The question here is at which biaxial strain in the (111) plane the birefringence of Mg3CdS4 (P-43m) reaches 0.0229, within 0.0020. We answer it with PBEsol calculations in VASP. The available settings are limited to -4.5, -3, -1.5 and 0 %.

Starting at 0 %, the result is 0.0000. The value from the first run, made at one end of the range of settings, is too low. The remaining candidates all lie on one side of it. Taking -1.5 % next, we get 0.0112. From a straight line through the previous two runs, the estimate is about -3.1 %. The next run is at -3 %, as near to it as we can get, giving 0.0233. This is close enough to the target, and no further runs are needed.